Si3C5 (P-43m): setting the mean nearest-neighbour distance through the choice of biaxial strain in the (001) plane

To find the biaxial strain in the (001) plane at which Si3C5 (P-43m) has a mean nearest-neighbour distance of 1.727 Å (within 0.001 Å), I ran a series of PBE+D3 calculations in CP2K 2026.2. The available settings are limited to -2.25, -1.5, -0.75 and 0 %, so the answer has to be taken from among these.

At -2.25 %, the calculation gives 1.720 Å. Because stretching a crystal usually moves its atoms apart, and the current value is too low, the appropriate next step is -1.5 %. The run there gives 1.727 Å. The target is met at -1.5 %, where the calculation gives 1.727 Å. In total, two runs were made.